Here is our question. At which isotropic strain does the pressure of P (black phosphorus) reach 2.3 GPa, within 0.2 GPa? We answer it with r2SCAN+rVV10 calculations in the unnamed code. Keep in mind that only a few settings are available. They are -1.65, -0.32, +1.01 and +1.08 %.

First we try −0.32 %. We obtain 0.4 GPa. The current value is too low. Here the physics helps, since compressing the lattice raises the pressure. The next setting is therefore −1.65 %. It gives 2.4 GPa. We have hit the target within the tolerance. The search is over.